We look among 10 crystals that contain lithium for one with a Fermi velocity of 8.700 ×10⁵ m/s, within 0.100 ×10⁵ m/s. The candidates are calculated one after the other with PBE, using Elk 10.4.9. The geometries were not relaxed with the method used here but beforehand with PBEsol. The table below gives the mean atomic mass of each candidate, which is known in advance.

| candidate | mean atomic mass (u) |
|---|---|
| Li2GaPt (F-43m) | 70 |
| Li2GaPd (F-43m) | 48 |
| Ca2LiIn (Heusler) | 50 |
| Li3Zn (I4/mmm) | 22 |
| LiSbS2 (Pmmm) | 48 |
| LiMoO2 (R-3m) | 34 |
| Li3Hg (Fm-3m) | 55 |
| LiPt (WC type) | 101 |
| Li2AuGe (F-43m) | 71 |
| Li3Pb (Fm-3m) | 57 |

For crystals that contain lithium, previous results indicate that the Fermi velocity is mostly higher where the mean atomic mass is higher. The search makes use of this when choosing the next crystal.

1. First, Ca2LiIn is calculated, giving 3.534 ×10⁵ m/s.
2. As the result lies below the target, the next choice is LiPt, with a higher mean atomic mass of 101 u. It gives 8.640 ×10⁵ m/s.

The result fits the target, so this is the crystal in question. In all, two runs were made.